## Screening crystals of four elements for a target estimated Vickers hardness

Our goal is a crystal with an estimated Vickers hardness of 8.8 GPa, within 0.2 GPa, among 10 crystals of four elements. With GFN1-xTB in tblite, we calculate one candidate at a time until we find one. Before starting, we gather the mean nearest-neighbour distance of each candidate from earlier calculations in the following table.

| candidate | mean nearest-neighbour distance (Å) |
|---|---|
| Si5Ge4SnC2 (Cm) | 2.156 |
| GaIn3AsN3 (Cm) | 2.171 |
| Al2Ga4As5P (C222) | 2.439 |
| Al2GaIn2P5 (R3m) | 2.433 |
| Si3Ge5Sn2C10 (C2) | 1.961 |
| AlGa2In3P6 (Pm) | 2.447 |
| Al5GaAs3P3 (Cm) | 2.391 |
| Ga2InAsP2 (Cc) | 2.445 |
| Si3GeSnC3 (P3m1) | 2.002 |
| Al5GaAs4P2 (Cm) | 2.388 |

For crystals of four elements, earlier results suggest that a larger mean nearest-neighbour distance mostly goes with a lower estimated Vickers hardness. This trend helps us decide which candidate to try next.

The calculation for GaIn3AsN3, our first candidate, yields 2.2 GPa.

Too low. A crystal with a smaller mean nearest-neighbour distance should bring us closer, so we try Si3Ge5Sn2C10 with 1.961 Å, which gives 16.2 GPa.

Because the value is above the target, we look for a larger mean nearest-neighbour distance and take Si5Ge4SnC2 (2.156 Å). Its result is 6.8 GPa.

Since we are below the target, the next candidate should have a smaller mean nearest-neighbour distance. We choose Si3GeSnC3, whose mean nearest-neighbour distance is 2.002 Å, and get 8.9 GPa.

That makes this crystal the one sought, and no further candidates need to be checked.